The aim here is to find the thickness of a film with (11-20) faces at which GaAlAs2 (P3m1) has a surface energy of 0.681 J/m², to within 0.002 J/m². The runs were done with PBEsol in GPAW. Calculations are available only at the following settings: 4, 8, 12 and 16 Å.

The first run, at 12 Å, gives 0.676 J/m².

That is too low, and one run alone does not show which way to move, so a second run was made at 4 Å. It gives 0.597 J/m².

Since the value moved away from the target, the next run was made at 16 Å, on the other side. The result is 0.680 J/m².

The search is finished: the result lies within the tolerance, reached in three runs.